## Screening crystals that contain aluminium by their formation energy

The task is to pick, from 15 crystals that contain aluminium, one with a formation energy of −0.497 eV/atom, allowing 0.100 eV/atom either way. The formation energy of each candidate is calculated with PBE in VASP, one at a time.

Before starting, it helps to look at the mean nearest-neighbour distance of the candidates, which earlier calculations have already provided.

```
candidate            mean nearest-neighbour distance (Å)
La2Al8Fe (P4/mmm)                                   2.83
YAlGa2O6 (R3)                                       1.96
Al5GaN6 (Cm)                                        1.91
LuSc3Al2Ga2O12 (R3)                                 1.96
Al2O3 (R3m)                                         1.88
HfNb3Al2C2 (P3m1)                                   2.37
ScAl5Ga2N8 (P-42m)                                  1.93
AlGa7SbP7 (Cm)                                      2.40
AlBBiAs (P3m1)                                      2.28
Al5InN6 (C2/m)                                      2.02
AlGaIn6S8 (Amm2)                                    2.50
LaTiAl2O6 (P-3m1)                                   1.94
AlNi (WC type)                                      2.49
AlIn2As2P (Cm)                                      2.49
Al2In2CoAu (R-3m)                                   2.55
```

To choose among the candidates, we relied on a trend seen in earlier results for crystals that contain aluminium: a larger mean nearest-neighbour distance mostly goes with a higher formation energy.

1. The calculation for Al2O3, the first candidate, gives −2.930 eV/atom.
2. We need to bring the value up, so the next crystal should have a larger mean nearest-neighbour distance. We pick Al2In2CoAu (2.55 Å) and get −0.209 eV/atom.
3. This is too high, so we next take a crystal with a smaller mean nearest-neighbour distance: AlNi, whose mean nearest-neighbour distance is 2.49 Å. It gives −0.475 eV/atom.

With this result the crystal meets the requirement, and the search stops.